Screening crystals that contain nickel for a wanted value of the entropy at 298 K

Which of 13 crystals that contain nickel has an entropy at 298 K of 30.8 J/(K·mol of atoms), within 0.4 J/(K·mol of atoms)? The entropy at 298 K is calculated for one candidate at a time with PET-OMAD-S in UPET 0.3.1.

The following values of mean nearest-neighbour distance come from earlier calculations on the candidates.

| candidate | structure | mean nearest-neighbour distance (Å) |
|---|---|---|
| NiAs | NiAs type | 2.4237 |
| Sc4Ni3PdSb4 | P-43m | 2.6326 |
| Ti2NiPtGe2 | P-4m2 | 2.4686 |
| Ni3S2 | R32 | 2.2178 |
| AlNiCu | Imm2 | 2.4883 |
| ZrHf3Ni4Sn4 | P-43m | 2.6168 |
| Ga3NiRu2 | P-3m1 | 2.5305 |
| HfTiNi2Sn2 | P-4m2 | 2.5742 |
| NiH | rock salt | 1.8350 |
| HfNiSi | half-Heusler | 2.4811 |
| YNi2 | cubic Laves | 2.6426 |
| NiMo3 | Cu3Au type | 2.7065 |
| NiCu | R-3m | 2.4684 |

In earlier results for crystals that contain nickel, those with a larger mean nearest-neighbour distance mostly also had a higher entropy at 298 K. This trend is used to decide which candidate to try next. The first run is for HfTiNi2Sn2 and gives 31.7 J/(K·mol of atoms). Because the last result exceeds the target, Ga3NiRu2 is taken next for its smaller mean nearest-neighbour distance of 2.5305 Å. Its result is 30.9 J/(K·mol of atoms). This value satisfies the tolerance, and the search among the crystals stops with this one.